**Screening crystals of space group I-4m2 that contain nitrogen by heat capacity at 300 K**

Question: which of 11 crystals of space group I-4m2 that contain nitrogen has a heat capacity at 300 K of 23 J/(K·mol of atoms), within 1 J/(K·mol of atoms)? The heat capacity at 300 K is calculated one candidate at a time with PBEsol in VASP. Earlier calculations give the mean nearest-neighbour distance of each candidate:

| candidate | mean nearest-neighbour distance (Å) |
|---|---|
| In3As2N | 2.430 |
| AlGa2P2N | 2.190 |
| Al3As2N | 2.213 |
| Al2InP2N | 2.201 |
| AlGa2N3 | 1.921 |
| Ga3As2N | 2.243 |
| Al2GaN3 | 1.903 |
| Al2GaAsN2 | 2.030 |
| Al2InN3 | 1.947 |
| ScAl2N3 | 1.942 |
| B3AsN2 | 1.699 |

Earlier results for crystals of space group I-4m2 that contain nitrogen show that those with a larger mean nearest-neighbour distance mostly have a higher heat capacity at 300 K. This guides the choice of the next candidate.

Al3As2N is calculated first and gives 21 J/(K·mol of atoms). The result is too low. Moving to a larger mean nearest-neighbour distance, In3As2N at 2.430 Å gives 23 J/(K·mol of atoms). This crystal meets the target within the tolerance. The search stops here.